**Searching among single layers for a given effective electron mass**

The task: find which of 10 single layers reaches an effective electron mass of 0.480 mₑ, within 0.050 mₑ, calculating one candidate at a time with GLLB-SC in GPAW 26.7.0. All structures had first been relaxed, using rev-vdW-DF2.

Earlier calculations give the minimum direct gap of each candidate:

| candidate | minimum direct gap (eV) |
|---|---|
| Sn2BiSb3Te8 | 1.30 |
| GeSiO3 | 7.53 |
| In2BrCl | 4.08 |
| MoSe2 | 2.08 |
| MoS2 | 2.37 |
| MoO3 | 4.05 |
| ZnSnS2 | 3.29 |
| Si3H | 2.14 |
| GeSnBi4Te8 | 1.57 |
| PdSeO3 | 2.39 |

Earlier results for single layers show that those with a larger minimum direct gap mostly have a larger effective electron mass. This guides the choice. The first result, for Si3H, is 0.222 mₑ. Too low. Moving to a larger minimum direct gap, the next candidate is PdSeO3 (2.39 eV), which yields 3.059 mₑ. This is above the target. A candidate with a smaller minimum direct gap should help, and MoS2 has one, at 2.37 eV. Its result is 0.450 mₑ. That meets the target of 0.480 mₑ, and the search stops after three runs.